### Li3PS4 (I-42m): finding the right share of S replaced by Se for a target density

So for Li3PS4 (I-42m), we're looking for the share of S replaced by Se where the density comes out at 2.95 g/cm³, within 0.07 g/cm³. The runs are PBE+D3(BJ), done in CP2K. The choices are 0, 25, 50, 75 and 100 %. Those are the only settings we can run.

Start with 25 %. It comes out at 2.43 g/cm³.

That's too low. One run doesn't tell us which way to go. So we try 0 % next. It gives 2.01 g/cm³.

A linear estimate from the last two runs says about 56 %. Closest available is 50 %. It gives 2.82 g/cm³.

That step went the right way, but not far enough. So we go further, to 75 %. We get 3.17 g/cm³.

So the search ends without a match. The target is 2.95 g/cm³. It sits between 50 % and 75 %. There is no setting between those two. The best we have is 50 %, which gives 2.82 g/cm³. A linear estimate puts the target at about 59 %.